Which of 15 crystals that contain niobium has a formation energy of -1.776 eV/atom, within 0.100 eV/atom? To answer this, the formation energy was calculated one candidate at a time using PBEsol in the unnamed plane-wave code. The table below gives the volume per atom for each candidate, taken from earlier calculations.

```
candidate,structure,volume per atom (Å³)
NbPt,NiAs type,18.62
Li2NbVO6,P4/m,10.33
Nb3Bi,Pm-3n,18.71
ZrHf2NbN4,Cmmm,11.26
MgNbPt2,P4/mmm,15.62
SrSc2NbO6,Pmc2_1,11.78
Nb6CoRh,Pm-3,16.25
TiNb2N3,P-6m2,10.28
LuNbO4,P-4m2,11.04
TaNb2VO8,Cmm2,11.30
Nb3Co3Si2GeSn,Pm,15.21
TaNb2W5,I4/mmm,16.27
NbVN,P3m1,11.90
NbMnTlCo,F-43m,14.83
NbSi2,Cmcm,14.76
```

Earlier results for crystals that contain niobium show that those with a larger volume per atom mostly also have a higher formation energy, and this trend was used to guide the choice of candidates.

I started with LuNbO4, and its formation energy comes out as -3.021 eV/atom. The result is too low, which points to a larger volume per atom. The next candidate is therefore NbMnTlCo, with a volume per atom of 14.83 Å³, and it gives 0.288 eV/atom. From a linear estimate based on the last two results, the target lies at a volume per atom of about 12.47 Å³. I therefore chose NbVN, the nearest remaining candidate with 11.90 Å³, which gives -0.949 eV/atom. The value is above the target, so the search moves to a candidate with a smaller volume per atom. This is ZrHf2NbN4, whose volume per atom is 11.26 Å³, and it gives -1.721 eV/atom. As this falls within the allowed deviation from -1.776 eV/atom, this crystal is the one that was sought, and the search stopped here.